Using PBEsol in VASP, we looked for the biaxial strain in the (0001) plane at which the lattice thermal conductivity at 300 K of B (R-3m) comes to 125 W/(m K), allowing a deviation of 1 W/(m K). Calculations are available only at -3, -2, -1 and 0 %, so the answer is limited to these settings.

A first calculation at -3 % yields 135 W/(m K).

With the first run at an extreme setting giving too high a value, there was only one way to go, and -1 % was run next, giving 121 W/(m K).

The last two runs, joined by a straight line, suggest roughly -1.6 %, and the nearest setting we could use, -2 %, yields 127 W/(m K).

Between the neighbouring settings -2 % and -1 % the result crosses the target of 125 W/(m K), but neither lies within the tolerance, so no available setting fits. Of the two, -2 % comes closest with 127 W/(m K), and a linear estimate puts the target at about -1.7 %.

For reference, the runs just described are summarised below in the order in which they were performed.

| strain (%) | lattice thermal conductivity at 300 K (W/(m K)) |
|---|---|
| -3 | 135 |
| -1 | 121 |
| -2 | 127 |